Calculations with GLLB-SC in GPAW 26.7.0, one candidate at a time, should find which of 9 crystals that contain selenium has a band gap of 1.83 eV within 0.07 eV. HSE06+D3 provides the relaxed crystal structures that these calculations start from. The table below lists the mean atomic mass of each candidate, which is already known:

| candidate | mean atomic mass (u) |
|---|---|
| InSe (P6_3/mmc) | 96.90 |
| Se2C (P4_2/mnm) | 56.65 |
| MoSe2 (R3m) | 84.63 |
| HfSe2 (CdI2 type) | 112.14 |
| W2TeSe2S (P3m1) | 114.21 |
| SnSe2 (P6_3mc) | 92.22 |
| ZrSeS (P1) | 67.42 |
| GeSe2 (P2_1/c) | 76.86 |
| ZrSe2 (CdI2 type) | 83.06 |

To choose among the candidates, the search uses what earlier results show for crystals that contain selenium, namely that a higher mean atomic mass mostly comes with a smaller band gap.

1. For InSe, the first candidate, the calculated band gap is 1.16 eV.
2. A lower mean atomic mass should raise the value, so we try MoSe2 (84.63 u) and find 1.47 eV.
3. A linear estimate from the last two results points to a mean atomic mass near 70.38 u. The closest remaining candidate is ZrSeS (67.42 u), which yields 1.56 eV.
4. Since the value is too low, we choose Se2C, with a lower mean atomic mass of 56.65 u. The calculation gives 3.74 eV.

The results collected so far and the rule behind the search point to a mean atomic mass between 56.65 u and 67.42 u. The untried candidates do not reach into this window, so the search closes without a find. Of the crystals computed, ZrSeS comes closest, with 1.56 eV.